This study searches 16 crystals that contain nickel for a volume per atom of 10.390 Å³ within 0.400 Å³. Each candidate is evaluated in turn with PBE as implemented in VASP.

Each candidate is listed below together with its mean atomic mass, which is known beforehand.

```
candidate             mean atomic mass (u)
Nd3Ni2Si3 (Cmcm)                     79.30
Li2FeNiO4 (I-4m2)                    24.05
Ni3B (R-3c)                          46.72
Nb9Mn2Ni2Ge (I4/mcm)                 81.15
Fe2NiPdB2 (Fmm2)                     49.74
Nd2Fe3Ni9As7 (P-6)                   71.84
LaCoNiGe2 (P4/nmm)                   80.36
NaLiNi2O4 (C2/m)                     26.41
PrGa2Ni3 (P-62m)                     76.07
Al2NiCu2Ag (P4mm)                    57.94
MnCoNi2B2 (Fmm2)                     42.15
Pr5Mn11Ni6 (Cmmm)                    75.50
Ti2TaNiSi4 (Pm)                      55.96
Ti2Nb2Co5Ni (P4/mmm)                 63.49
CoNiPt (P2/m)                       104.24
Ni2BrN (P3m1)                        52.82
```

For crystals that contain nickel, earlier data suggest that the volume per atom is mostly larger where the mean atomic mass is higher, which is used to direct the search. The search starts with Al2NiCu2Ag, yielding 13.510 Å³. As this exceeds the target, a crystal with a lower mean atomic mass is chosen next: MnCoNi2B2, with 42.15 u, which gives 8.915 Å³. From a linear estimate through the last two points, the target should lie at a mean atomic mass of approximately 47.22 u. We therefore calculate Ni3B (46.72 u), the nearest remaining candidate, obtaining 10.142 Å³. This crystal thus satisfies the target, and the search ends after three runs in total.